### Searching crystals that contain ruthenium for a wanted density of states near the Fermi level

Among 9 crystals that contain ruthenium, we looked for one with a density of states near the Fermi level of 0.82 states/eV per atom, within 0.04 states/eV per atom. The density of states near the Fermi level was calculated with rVV10 in VASP, candidate by candidate. Earlier calculations gave the volume per atom of each candidate. The table lists them.

```
candidate	volume per atom (Å³)
BaCaRuBO6 (F-43m)	10.99
Al4Ni3Ru (P4/mmm)	12.63
NbRu3 (Cu3Au type)	15.14
Ni2RuSi6 (P-3m1)	14.31
NbRuS4 (P-6m2)	19.10
NbRu (CsCl type)	16.35
RuPBr (P-6m2)	22.06
BaCaAlRuO6 (F-43m)	12.05
RuSi2 (fluorite)	15.69
```

We relied on a trend seen in crystals that contain ruthenium. Where the volume per atom was larger, the density of states near the Fermi level was mostly higher too. The next candidate was picked on that basis.

The search began with BaCaRuBO6, which gave 0.35 states/eV per atom. This was too low. We picked Ni2RuSi6, with a larger volume per atom of 14.31 Å³. The result was 0.29 states/eV per atom. The result for Ni2RuSi6 moved away from the target. This went against the rule of thumb. So volume per atom was not all that counted. The search went on. As the result falls short of the target, we turned to NbRuS4, whose volume per atom is larger (19.10 Å³). The calculated value is 0.80 states/eV per atom. That result lay within the tolerance. This was the crystal looked for, found after three runs.